The aim is to find, among 9 films that contain zinc, a crystal whose ionisation energy is 7.51 eV to within 0.04 eV. The ionisation energy was computed with PBE in VASP, one candidate at a time.

For each candidate, the mean nearest-neighbour distance is already known from earlier calculations, as listed below.

```
candidate,crystal structure,film,mean nearest-neighbour distance (Å)
Zn2BeHg2Te5(11-20),R3m,8.8 Å,2.628
MgZnCd2Te4(010),Cm,6.9 Å,2.727
MgZnSeS(11-20),R3m,8.1 Å,2.381
Zn5SeS4(11-20),R3m,3.9 Å,2.282
Zn2CdS3(100),Cmc2_1,11.9 Å,2.349
Zn5Se4S(11-20),R3m,6.0 Å,2.395
ZnSnO3(001),C2/m,6.0 Å,1.957
HgZnTe2(11-20),R3m,6.8 Å,2.689
Mg2Zn2HgTe5(11-20),R3m,9.0 Å,2.702
```

Among films that contain zinc, a larger mean nearest-neighbour distance mostly goes with a lower ionisation energy, according to earlier results. This guides which candidate to try next.

The search begins with HgZnTe2(11-20). Its ionisation energy is 5.13 eV. This is below the target, so we turned to Zn5SeS4(11-20), whose mean nearest-neighbour distance of 2.282 Å is smaller. Its result is 6.06 eV. The value lies below the target. A crystal with a smaller mean nearest-neighbour distance is therefore next: ZnSnO3(001), whose mean nearest-neighbour distance is 1.957 Å. It gives 7.53 eV. This crystal satisfies the target of 7.51 eV, which ends the search.